At which number of layers does the band gap of WSeS (P6_3mc) come to 0.96 eV, within 0.09 eV? To answer this, PBE calculations are run in CP2K at several settings. The calculations start from structures that were relaxed earlier with r2SCAN+D3(BJ). No run can be made at settings other than 1, 2, 3 and 4 layers.

The search starts at 4 layers, where the result is 0.00 eV. Because the first run was made at an extreme setting and came out too low, every remaining choice lies on one side of it. The workflow therefore moves to 3 layers, and this run returns 0.25 eV. The direction was right, and the next run goes further along it, to 2 layers. The result there is 0.93 eV. This result is within the tolerance, so the search ends here.